**Which of the crystals of space group I4/mmm has the desired maximum zone-centre phonon frequency without LO shift?**

Calculations with HISS in the unnamed code are used to identify which of 11 crystals of space group I4/mmm reaches a maximum zone-centre phonon frequency without LO shift of 192 cm⁻¹, within 20 cm⁻¹. The candidates are treated one at a time.

Each candidate's mean atomic mass is known from the outset and appears in the table below.

| candidate | mean atomic mass (u) |
|---|---|
| Ti3C2N | 30.3 |
| Zr3Sn | 98.1 |
| Hf3C2N | 95.6 |
| Cd2SiO4 | 45.3 |
| Nb2V | 78.9 |
| Sr2SiO4 | 38.2 |
| Bi2SeO2 | 105.8 |
| Zr3In | 97.1 |
| V2W | 95.2 |
| Pt3Re | 192.9 |
| Zr3Ag | 95.4 |

Among crystals of space group I4/mmm, previous calculations indicate that a higher mean atomic mass usually goes with a lower maximum zone-centre phonon frequency without LO shift. This trend informs which candidate to examine next.

The search starts with V2W, which gives 277 cm⁻¹. Too high, then. Moving to a higher mean atomic mass leads to Bi2SeO2 (105.8 u), for which the calculation returns 450 cm⁻¹. Despite its mean atomic mass, Bi2SeO2 leaves the value further from the target than before. The guide is imperfect, and the search goes on from here. Since the value is too high, the next candidate should have a higher mean atomic mass. Pt3Re, with 192.9 u, gives 204 cm⁻¹. This crystal fulfils the requirement, and no further candidates need to be examined.